Strain along [100] under uniaxial stress needed to reach a target effective hole mass in ZrHfTi2O8 (Cmm2)

Using PBEsol in the unnamed code, we determine at which strain along [100] under uniaxial stress the effective hole mass of ZrHfTi2O8 (Cmm2) comes to 2.363 mₑ, within 0.020 mₑ. Keep in mind that runs exist only for -1, -0.5, 0, +0.5 and +1 %, so the answer must be one of these settings.

At 0 %, the starting point, the result is 2.476 mₑ. This is too high, and with only one run it is not yet clear which way to go. A second run is therefore made at -1 %, giving 2.316 mₑ.

A linear estimate from the last two results puts the target near -0.71 %. We run the closest available setting, -0.5 %, and obtain 2.376 mₑ. The value is within the tolerance, which completes the search after three runs.